Finding the pressure that gives ZrO2 (P2_1/c) a chosen density

At which pressure does the density of ZrO2 (P2_1/c) reach 6.03 g/cm³? We allow a tolerance of 0.03 g/cm³ and find the answer with PET-OMAD-S calculations in UPET. We cannot choose any setting we like here. The only ones we can run are 0, 3, 6 and 12 GPa.

To start, we run the calculation at 0 GPa. It gives 5.87 g/cm³.

The value so far is too low. We know that pressure raises the density, so the next setting should lie on the side this points to. We try 3 GPa, which gives 6.02 g/cm³. Because this is within the tolerance, the search is finished after two runs.